Tuning the Young's modulus of MgZnSeS (P3m1) through the share of Zn replaced by Cd

Using SevenNet 0.13.0 and SevenNet-0, we look for the share of Zn replaced by Cd at which the calculated Young's modulus of MgZnSeS (P3m1) equals 53.4 GPa, allowing a deviation of 1.0 GPa. For this task, the runs have been set up at 0, 33.3, 66.7 and 100 % and at no other settings.

Our first run is at 100 %, and it comes out at 36.9 GPa. Run one took an extreme setting and fell short. Settings on one side are all that is left. Trying 66.7 % gives 47.3 GPa. A linear estimate from the last two runs puts the target at roughly 47 %. The nearest setting available is 33.3 %, which gives 50.7 GPa. Fitting a straight line through the last two runs, we expect the target at about 7 %, so the next run is at 0 %, the nearest possible setting. It gives 56.2 GPa. The search ends without a match. The neighbouring settings 0 % and 33.3 % give results on either side of the target of 53.4 GPa, but neither falls within the tolerance. The closer of the two is 33.3 %, with 50.7 GPa, and a straight line between the two results would reach the target at about 17 %.